The task is to find, among 12 crystals that contain scandium, one with an effective electron mass of 1.0 mₑ within 0.1 mₑ. Each candidate is calculated in turn with PBEsol in SIESTA 5.4.2. The crystal structures were relaxed beforehand with another method, LDA.

For each candidate, earlier calculations provide the minimum direct gap:

```
candidate  structure  minimum direct gap (eV)
ScIn3O6           R3                      2.4
Y2ScInN4        R-3m                      1.4
LaYSc2O6          Cm                      3.4
Sc3AlInN5        R3m                      1.6
LaYSc2O6       P-3m1                      3.3
ScZnInO4         R3m                      2.0
Y6ScInN8        C2/m                      0.6
Sc2GaInO6      P-3m1                      2.3
ScTaSi2O8      I-4m2                      4.0
La2YScO6      P4/mmm                      1.8
YScTa2O8          P2                      4.2
ScInN2          P3m1                      1.2
```

Among crystals that contain scandium, a larger minimum direct gap has mostly gone with a larger effective electron mass in earlier results, so the search uses this as a guide.

For La2YScO6, the first candidate, the calculation gives 0.7 mₑ. That is too low, so a crystal with a larger minimum direct gap comes next: Sc2GaInO6, with a minimum direct gap of 2.3 eV. It gives 0.3 mₑ. Against the rule of thumb, Sc2GaInO6 moved the value away from the target. The minimum direct gap alone does not decide, and the search goes on. To bring the value up, LaYSc2O6 (Cm) is taken next, since its minimum direct gap is larger (3.4 eV). The result is 1.4 mₑ. The straight line through the last two points meets the target at a minimum direct gap near 3.0 eV. The candidate closest to this is LaYSc2O6 (P-3m1) (3.3 eV): 0.9 mₑ. That matches the target of 1.0 mₑ, and the search stops after four runs.